Search among 10 crystals that contain tantalum for one with a transverse speed of sound of 2.51 km/s, with a tolerance of 0.08 km/s. The transverse speed of sound of each candidate is calculated in turn, with SevenNet-l3i5 in SevenNet. Volumes per atom for each candidate, from earlier calculations:

```
candidate	structure	volume per atom (Å³)
TaNbN2	Ama2	11.03
Ba2TaAlO6	Fm-3m	13.07
ZrTa3Si8	Amm2	15.48
LaTaTe2O2	R-3m	20.79
TaV3B4	P-1	9.74
LaLuTa2O8	P2	13.28
TiTaNbN3	I4mm	10.50
ScTaO4	P2_1/c	12.19
Ta2Al3Ir	P6_3/mmc	15.57
Ta2W2Si7Ge	Pm	14.33
```

Guiding the choice: in earlier results for crystals that contain tantalum, those with a larger volume per atom mostly had a lower transverse speed of sound.

Ba2TaAlO6 is calculated first and gives 3.50 km/s. With the value too high, Ta2Al3Ir comes next for its larger volume per atom of 15.57 Å³, and it gives 2.27 km/s. A linear estimate from the last two results places the target near a volume per atom of 15.08 Å³. The closest remaining candidate is ZrTa3Si8 (15.48 Å³), which gives 2.78 km/s. All three runs are done, and the search stops without a crystal that meets the target of 2.51 km/s. By the rule we followed and the values in hand, the volume per atom should lie between 15.48 Å³ and 15.57 Å³. Among the candidates not yet tried, none lies there. Best so far: Ta2Al3Ir, with 2.27 km/s.